Target volume per atom for MnCuO2 (P-1): search over pressure

For MnCuO2 (P-1), the pressure is varied until the volume per atom comes to 11.654 Å³ within 0.030 Å³. Runs use VASP 6.6.1 with PBE. Runs are possible only at 0, 1.5, 3 and 4.5 GPa.

The search starts at 0 GPa with a result of 11.836 Å³.

The current value is too high. Since pressure lowers the volume per atom, the next run uses 1.5 GPa, which gives 11.642 Å³.

The result lies within the tolerance of the target, and the search stops after two runs.

An exact value of 11.654 Å³ would lie at about 1.41 GPa, by interpolation.